This search goes through 12 crystals that contain oxygen until one reaches a density of states near the Fermi level of 0.37 states/eV per atom within 0.03 states/eV per atom. Calculations use r2SCAN+SOC in VASP 6.6.1, one candidate at a time. The crystal structures were relaxed beforehand with PBEsol. The mean atomic mass is available for each candidate beforehand:

| candidate | mean atomic mass (u) |
|---|---|
| BaMoO3 (cubic perovskite) | 56.26 |
| CeCu2BiSe2O2 (P4mm) | 83.27 |
| Gd2CuO4 (I4/mmm) | 63.15 |
| TlCuO2 (P6_3/mmc) | 74.98 |
| VPbO2 (R-3m) | 72.53 |
| SrMoO3 (cubic perovskite) | 46.31 |
| VSnO2 (R-3m) | 50.41 |
| Pr2TeO2 (P-3m1) | 88.28 |
| Pr2SO2 (P-3m1) | 69.18 |
| VCuO2 (P6_3/mmc) | 36.62 |
| Pr2SeO2 (P-3m1) | 78.56 |
| VSiO2 (R-3m) | 27.76 |

Earlier results for crystals that contain oxygen show that those with a higher mean atomic mass mostly have a higher density of states near the Fermi level. This guides the choice of the next candidate.

The first candidate is Pr2TeO2, with a density of states near the Fermi level of 1.20 states/eV per atom. Too high. The next candidate, SrMoO3, has a lower mean atomic mass of 46.31 u and gives 0.35 states/eV per atom. This crystal matches the target of 0.37 states/eV per atom, and the search ends after two runs.